Using the chgnet package with CHGNet 0.3.0, we search for the pressure at which the change in volume per atom of TiB2 (P6/mmm) equals −2.56 % within 0.20 %. Calculations are possible at 4, 8, 12 and 16 GPa, but not at any setting in between.

At 4 GPa, the first calculation gives −1.29 %.

At the extreme setting the value is too high. With no setting further out to try, the search has to continue on the opposite side, and 8 GPa is the next candidate. Its result is −2.45 %. That is within the tolerance, so the search finishes after two runs.